### Searching crystals that contain beryllium for a given density

Target: a density of 4.9 g/cm³, give or take 0.1 g/cm³. Candidates: 9 crystals that contain beryllium. Method: PBE in VASP, one crystal per run. For each candidate we already have the mean atomic mass:

| candidate | structure | mean atomic mass (u) |
|---|---|---|
| Be2SeO4 | F-43m | 23.0 |
| KBeBr | P4/nmm | 42.7 |
| Be2PtF | R-3m | 58.0 |
| BeCdO2 | P3_121 | 38.4 |
| BeSe | rock salt | 44.0 |
| Zn2BeTe3 | P4/mmm | 87.1 |
| ZnBe2SO3 | Cm | 23.4 |
| BeCd2Te3 | Cmc2_1 | 102.8 |
| Be3CdS4 | I-42m | 33.5 |

In earlier results for crystals that contain beryllium, mean atomic mass and density mostly rise together: a higher mean atomic mass, a higher density. That tells us where to look.

BeCd2Te3 first. Its density is 5.5 g/cm³. Since that is too high, we pick a crystal with a lower mean atomic mass, namely Zn2BeTe3 at 87.1 u. It gives 4.9 g/cm³. This is the crystal that was sought, with a value matching 4.9 g/cm³.